Among 12 crystals of three elements, we look for one whose Young's modulus comes to 265 GPa, allowing 9 GPa either way. We calculate the Young's modulus with PET-OMat-S in UPET 0.3.1, one crystal at a time.

For each candidate, the mean nearest-neighbour distance is already known from earlier calculations. The table that follows lists them.

| candidate | mean nearest-neighbour distance (Å) |
|---|---|
| Mg2InAu (Pmm2) | 2.9275 |
| SrTiO3 (cubic perovskite) | 2.1347 |
| MnNi6Pt (Pmm2) | 2.5179 |
| Fe5Ni4Pt (P4/mmm) | 2.5197 |
| CoNi3Pt4 (P4mm) | 2.5879 |
| AlCu2Sn3 (Fmm2) | 2.7633 |
| B3P2N (Imm2) | 1.7261 |
| YMnS3 (cubic perovskite) | 2.4860 |
| Ti2Al2Cu (R3m) | 2.7172 |
| TiCdN2 (R-3m) | 2.1929 |
| Sn6Se5S (C2/m) | 2.9777 |
| CoCu2Ru (P3m1) | 2.5347 |

When we choose among the candidates, a pattern from earlier results helps. In crystals of three elements, those with a larger mean nearest-neighbour distance mostly have a lower Young's modulus.

Our first choice is MnNi6Pt, and the calculation gives 191 GPa. Too low, so next comes TiCdN2 with a smaller mean nearest-neighbour distance of 2.1929 Å, giving 170 GPa. The result for TiCdN2 does not follow the rule of thumb and moves away from the target. So we should not rely on the mean nearest-neighbour distance alone. The search continues. Since the value is too low, a crystal with a smaller mean nearest-neighbour distance is chosen next. This is B3P2N, with 1.7261 Å, and it gives 415 GPa. If we draw a straight line through the last two results, it reaches the target at a mean nearest-neighbour distance of roughly 2.0119 Å. The closest remaining candidate is SrTiO3 (2.1347 Å), which gives 266 GPa. We can stop here: this crystal meets the target of 265 GPa.